Fermi velocity of FeB2 (P6/mmm) as a function of strain along [0001] under uniaxial stress

Question: at which strain along [0001] under uniaxial stress does the Fermi velocity of FeB2 (P6/mmm) reach 3.099 ×10⁵ m/s, within 0.040 ×10⁵ m/s? We answer this with PBEsol calculations in VASP 6.6.1. Runs are only possible at -2.4, -1.2, 0, +1.2 and +2.4 %.

We start at 0 %. The result is 3.367 ×10⁵ m/s. The result lies above the target. A second run at -1.2 % should show the direction. It gives 3.569 ×10⁵ m/s.

Drawing a straight line through the last two results gives about +1.6 %. The next run is at +1.2 %, the nearest option. The result is 3.087 ×10⁵ m/s. This matches 3.099 ×10⁵ m/s within the tolerance. No further runs are needed.